The goal is an electron affinity of 3.57 eV, within 0.04 eV, among 10 films that contain phosphorus. Each candidate is calculated in turn, using r2SCAN in VASP. Known values of the band gap, taken from earlier calculations, are given for all candidates in the table.

\begin{tabular}{lrrr}
\hline
candidate & crystal structure & film & band gap (eV) \\
\hline
InP(11-20) & wurtzite & 6.3 Å & 1.6 \\
Al2In3As3P2(11-20) & R3m & 4.1 Å & 2.2 \\
In4AsP3(010) & Cm & 4.2 Å & 2.2 \\
Al2InP3(11-20) & P3m1 & 8.0 Å & 1.8 \\
AlGa2InP4(010) & Cm & 3.9 Å & 2.3 \\
In3SbP2(010) & Imm2 & 6.4 Å & 0.3 \\
Ga2SbP(11-20) & P3m1 & 6.1 Å & 0.6 \\
AlIn2P2N(11-20) & P3m1 & 7.7 Å & 1.2 \\
CsCd4P3(11-20) & R-3m & 4.3 Å & 1.4 \\
AlGa2AsP2(11-20) & P3m1 & 7.9 Å & 1.5 \\
\hline
\end{tabular}

The choice is guided by earlier results for films that contain phosphorus: where the band gap is larger, the electron affinity is mostly smaller. Starting from AlIn2P2N(11-20), the calculated electron affinity is 4.35 eV. Above target, so we choose a larger band gap. Al2InP3(11-20) (1.8 eV) gives 4.07 eV. With the result too high, we turn to Al2In3As3P2(11-20), which has a larger band gap (2.2 eV). Result: 3.56 eV. The search is therefore over: this crystal meets 3.57 eV.